Selecting a crystal from point defects in crystals that contain titanium by its substitution energy

Which of 10 point defects in crystals that contain titanium has a substitution energy of 1.936 eV, within 0.200 eV? The substitution energy is calculated for one candidate at a time with MACE-MPA-0 in MACE 0.3.16. Before the search begins, the change in volume per atom of each candidate is taken from earlier calculations and listed in the table that follows.

| candidate | crystal structure | defect | change in volume (%) |
|---|---|---|---|
| Ti2CS | P6_3/mmc | As-doped, cell of 32 atoms | 3.474 |
| Ti3Si3N8 | P-6 | Sb-doped, cell of 28 atoms | 1.681 |
| Ti2WMoSi4 | Pmm2 | Pb-doped, cell of 32 atoms | 2.884 |
| Hf2TiVN4 | P2/m | Bi-doped, cell of 32 atoms | 5.186 |
| ZrTiSi2 | Pmc2_1 | In-doped, cell of 32 atoms | 1.906 |
| TiTaAl4 | Amm2 | Sn-doped, cell of 36 atoms | 1.089 |
| TiNiSi4 | R-3m | Al-doped, cell of 24 atoms | 1.220 |
| ZrHfTi2N4 | Cmmm | V-doped, cell of 32 atoms | -1.790 |
| Ti3PtSi4 | Pm | Sc-doped, cell of 32 atoms | 1.381 |
| Zr2HfTiSi4 | Pm | Mn-doped, cell of 32 atoms | -1.269 |

The choice of candidates is guided by earlier results for point defects in crystals that contain titanium: there, a larger change in volume per atom mostly comes with a higher substitution energy.

For the first candidate, V-doped ZrHfTi2N4, the calculation gives 1.523 eV. Because the value is too low, the search turns to Mn-doped Zr2HfTiSi4, which has a larger change in volume per atom (-1.269 %). The calculation gives 2.065 eV. The search is complete after two runs, because this crystal matches the target within the tolerance.